**Tuning the volume per atom of PdPt5SiGe2 (Amm2) by biaxial strain in the (001) plane**

The question is which biaxial strain in the (001) plane gives PdPt5SiGe2 (Amm2) a volume per atom of 15.617 Å³, allowing 0.010 Å³. It is settled by MACE-MPA-0 calculations in MACE. Calculations are available only at the following settings: 0, +0.8, +1.6 and +2.4 %.

The search begins at 0 %, with a result of 15.368 Å³. At this point the value is too low. From physics, stretching a crystal usually gives it more volume, so +0.8 % comes next, with a result of 15.440 Å³. The last two runs, joined by a straight line, point to roughly +2.77 %. +2.4 % is the closest setting available and yields 15.611 Å³. That result meets the target of 15.617 Å³ within the tolerance, so no further runs are needed.